We want the pressure that brings the product of resistivity and mean free path of Fe (bcc) to 5.29 ×10⁻¹⁶ Ω m², give or take 0.01 ×10⁻¹⁶ Ω m². Calculations with PBE, run in VASP, are used to find it. We can run at 0, 2, 4, 6 and 8 GPa and at no other settings.

The first run, at 6 GPa, gives 5.24 ×10⁻¹⁶ Ω m². Too low so far. A second run at 2 GPa is needed to see which way to move. Result: 5.34 ×10⁻¹⁶ Ω m².

Drawing a straight line through the last two points puts the target near 4.0 GPa. We run the nearest available setting, 4 GPa, and get 5.29 ×10⁻¹⁶ Ω m². This meets the target of 5.29 ×10⁻¹⁶ Ω m² to within the tolerance, and the search ends.

Table of runs below, listed in the order they were carried out.

| pressure (GPa) | resistivity × mean free path (×10⁻¹⁶ Ω m²) |
|---|---|
| 6 | 5.24 |
| 2 | 5.34 |
| 4 | 5.29 |